For Co10NiPd5 (Pm) I look for the strain along [001] under uniaxial stress that brings the density to 9.87 g/cm³, give or take 0.01 g/cm³, using SevenNet-0 in SevenNet. Runs are possible at -1, 0, +1 and +2 % only, so I have to work with those points.

Run 1, at 0 %, gives 9.83 g/cm³. Stretching a crystal usually lowers its density. With the current value too low, that points me to -1 %, and the run there gives 9.87 g/cm³. That is within the tolerance, so I stop here after two runs.